## Volume per atom of Ni3Ag3Sn2 (Pm) and the biaxial strain in the (001) plane required for a given value

This entry determines, by calculations with LDA in SIESTA, the biaxial strain in the (001) plane that brings the volume per atom of Ni3Ag3Sn2 (Pm) to 15.234 Å³ within 0.020 Å³. Calculations are available at the following settings only: 0, +1, +2 and +3 %.

At +3 %, the starting point, the result is 15.392 Å³. The last value was too high, and stretching a crystal usually gives it more volume. Accordingly, +1 % is tried next and yields 15.089 Å³. From the last two runs, a linear estimate puts the target at about +2.0 %. At +2 %, the nearest setting to this, the result is 15.245 Å³. This falls within the tolerance of the target, so the search ends.